# A search among crystals of space group Cm for a wanted minimum optical phonon frequency

Calculations with PET-OMat-S in UPET 0.3.1 are used to search 10 crystals of space group Cm. The target is a minimum optical phonon frequency of 96 cm⁻¹, with a tolerance of 3 cm⁻¹. One candidate is calculated at a time.

For each candidate, the bulk modulus has already been calculated. We collect these values here.

| candidate | bulk modulus (GPa) |
|---|---|
| CrW2MoN4 | 341 |
| CuAu2Sn3 | 75 |
| AlIn3Bi2As2 | 40 |
| GeSn3C2 | 79 |
| Al3Cu3Ru4 | 173 |
| ScAl3Ga2N6 | 170 |
| MnCoPt2B2 | 156 |
| CrNi10W | 207 |
| Zn2Cd3HgS6 | 56 |
| ZrTi2V2N5 | 246 |

Among crystals of space group Cm, a higher bulk modulus mostly goes with a higher minimum optical phonon frequency. We use this to guide the search. The first candidate is Zn2Cd3HgS6. Its minimum optical phonon frequency comes out as 28 cm⁻¹. The value is too low. A higher bulk modulus is called for, so CrNi10W comes next (207 GPa). The result is 90 cm⁻¹. A linear estimate from the last two results points to a bulk modulus near 222 GPa. The closest candidate left is ZrTi2V2N5, with 246 GPa. Its value is 76 cm⁻¹. The rule of thumb fails for ZrTi2V2N5. Its result lies further from the target. So the bulk modulus is only a partial guide, and the search continues. With the value below the target, CrW2MoN4 is tried next for its higher bulk modulus of 341 GPa. The result is 94 cm⁻¹. The result matches the target of 96 cm⁻¹. This crystal is the one sought.